Goal: find the biaxial strain in the (001) plane that brings the density of PbClF (P4/nmm) to 6.92 g/cm³, give or take 0.01 g/cm³. Method: PBE, code: VASP. Runs are possible only at -3, -1.5, 0, +1.5 and +3 %.

The first run, at 0 %, gives 6.87 g/cm³. The value so far is too low. Since stretching a crystal usually lowers its density, the next setting to try is -3 %, which gives 6.95 g/cm³. Drawing a straight line through the last two points puts the target near -1.9 %. So we go to -1.5 %, which gives 6.92 g/cm³. That is close enough to 6.92 g/cm³ to count, so the search ends after three runs.